### A target minimum direct gap among films with (11-20) faces that contain sulfur

Among 8 films with (11-20) faces that contain sulfur, a crystal with a minimum direct gap of 1.3 eV within 0.1 eV is sought. The minimum direct gap is calculated for one candidate at a time, with LDA in GPAW 26.7.0. The mean nearest-neighbour distance of each candidate is known from earlier calculations and is listed below.

| candidate | crystal structure | film | mean nearest-neighbour distance (Å) |
|---|---|---|---|
| Hg2TeS(11-20) | R3m | 6.5 Å | 2.54 |
| Pb3TeSeS(11-20) | P3m1 | 6.4 Å | 2.74 |
| NaAlSeS(11-20) | R3m | 5.4 Å | 2.42 |
| Zn2SeS(11-20) | P3m1 | 7.7 Å | 2.28 |
| NaLuS2(11-20) | R-3m | 3.8 Å | 2.54 |
| CdHgTeS(11-20) | P3m1 | 8.7 Å | 2.53 |
| MgSnSeS(11-20) | R3m | 7.8 Å | 2.51 |
| Pb3SeS2(11-20) | P-3m1 | 8.4 Å | 2.72 |

For films with (11-20) faces that contain sulfur, earlier results indicate that the minimum direct gap is mostly smaller where the mean nearest-neighbour distance is larger. Candidates are chosen accordingly.

The first candidate is CdHgTeS(11-20), with a calculated minimum direct gap of 1.1 eV. With the result too low, MgSnSeS(11-20) is calculated next, as its mean nearest-neighbour distance of 2.51 Å is smaller. The value obtained is 1.3 eV. The crystal sought is thereby found, and no further candidates are examined.